Calculations with PET-OMat-S in UPET 0.3.1 are used to find out at which strain along [0001] under uniaxial stress the density of MnGeO3 (R-3) equals 5.27 g/cm³, within 0.01 g/cm³. Only the following settings are available for runs: -2, -1, 0, +1 and +2 %.

The first run, at +1 %, gives 5.30 g/cm³. The value so far is too high. Since stretching a crystal usually lowers its density, the next setting should be +2 %. The run at +2 % gives 5.27 g/cm³. Since this is within the tolerance, the search is finished after two runs.